Using PBE in GPAW 26.7.0, we search for the strain along [001] under uniaxial stress at which Pb2SeS (P4/mmm) has a volume per atom of 28.75 Å³, to within 0.04 Å³. Calculations are available only at -2, -1, 0, +1 and +2 %.

At 0 %, the first calculation yields 28.51 Å³.

The value so far is too low. Since stretching a crystal usually gives it more volume, the next run used +2 %, which gave 28.95 Å³.

A straight line through the two most recent points meets the target near +1.1 %. The run at +1 %, the nearest possible setting, yields 28.73 Å³.

The target of 28.75 Å³ is thus met within the tolerance, and the search stops here.